### Strain along [111] under uniaxial stress and the uniaxial stress of VAg3 (Cu3Au type)

This section determines the strain along [111] under uniaxial stress at which the uniaxial stress of VAg3 (Cu3Au type) reaches -0.57 GPa, within 0.10 GPa. The question is answered by calculations with PBE in Quantum ESPRESSO. The set of permitted settings comprises -1, -0.5, +0.5 and +1 % and nothing beyond these.

A first calculation is carried out at +1 % and returns 1.15 GPa. The result so far is too high. The relation that more stretching needs more tensile stress determines the side on which the search continues, and the calculation at +0.5 % yields 0.57 GPa. Drawing a straight line through the two most recent runs gives an estimate of about -0.48 %. Of the available settings, -0.5 % lies nearest, and the run there gives -0.59 GPa. With this result the target of -0.57 GPa is met within the tolerance, and the search is complete.